## Finding the thickness of a film with (11-20) faces that gives LiCuS (P6_3/mmc) a chosen mean nearest-neighbour distance

For LiCuS (P6_3/mmc), the mean nearest-neighbour distance depends on thickness of a film with (11-20) faces. Which value gives 2.257 Å, within 0.004 Å? r2SCAN+D3(BJ) calculations in the unnamed code decide. Each run must use one of the listed settings. These are 3.9, 5.8, 7.8 and 9.7 Å.

Run one is at 7.8 Å. It yields 2.266 Å. The result is too high. One run says nothing about direction. So 9.7 Å is tried. The result is 2.286 Å.

The change went the wrong way. So the next run is at 5.8 Å. The result is 2.256 Å. It meets the tolerance. In total the search took three runs.